For WSe2 (P6_3/mmc), the number of layers is sought at which the ionisation energy comes to 4.849 eV (within 0.009 eV). Calculations with PBE in Quantum ESPRESSO 7.5 were used for this. Structural relaxation was done separately with PBE+D3(BJ), and the relaxed structures were used as input. Calculations can be carried out at 1, 2, 3 and 4 layers only.

A first calculation was made at 4 layers, giving 4.831 eV.

A result that is too low at the edge of the range leaves only one direction open. Accordingly, 3 layers was chosen next, giving 4.854 eV. The result is close enough to the target of 4.849 eV, and two runs were needed in total.